Calculations with PET-OMat-S in UPET 0.3.1 search 13 crystals that contain cobalt for a maximum zone-centre phonon frequency without LO shift of 741.66 cm⁻¹, within 7.00 cm⁻¹. One candidate is calculated at a time.

For all candidates, the mean atomic mass is known in advance. The values are as follows.

```
candidate          mean atomic mass (u)
CoPt2Si6 (P-3m1)                  68.62
NbCo2Mo (P4mm)                    76.68
Co3NiSn4 (R3)                     88.79
AlCoAgIr (F-43m)                  96.50
Al3Co4Ge (Pmmm)                   48.66
FeCoNi6 (Fm-3m)                   58.37
MnFe3Co2Ni6 (Pm)                  57.71
Fe7Co6Ni (P2/m)                   57.37
Co3Ni3Pd4 (Cm)                    77.86
Co2Rh (CdI2 type)                 73.59
MnFeCo2Ni4 (Pmm2)                 57.93
KCo2Hg9 (P6/mmm)                 163.52
CoNiB2 (I-4m2)                    34.81
```

Earlier results for crystals that contain cobalt suggest a rule. A higher mean atomic mass mostly comes with a lower maximum zone-centre phonon frequency without LO shift. Candidates were chosen with this in mind. KCo2Hg9 is calculated first. Its maximum zone-centre phonon frequency without LO shift comes out as 198.03 cm⁻¹. The result is below the target. So the next candidate has a lower mean atomic mass: CoNiB2, at 34.81 u. It gives 741.32 cm⁻¹. This crystal is the one sought. The search needed two runs in total.